For MgCr6Al2GaAs3 (P-6m2) we are looking for the biaxial strain in the (0001) plane that gives an in-plane stress of -2.7 GPa, with a tolerance of 0.4 GPa. The calculations use PET-OMAD-S in UPET. The list of possible settings is short: -1, -0.5, +0.5 and +1 %. Nothing outside that list can be run.

We begin at -1 %, which gives -3.8 GPa. The result is too low. It helps to recall that more stretching needs more tensile stress. Following that, we try -0.5 %, which gives -1.9 GPa. No setting hits the target here. The neighbours -1 % and -0.5 % bracket -2.7 GPa, yet both miss by more than the tolerance. The nearest result comes from -0.5 %, at -1.9 GPa, and a straight line between the two puts the crossing near -0.71 %.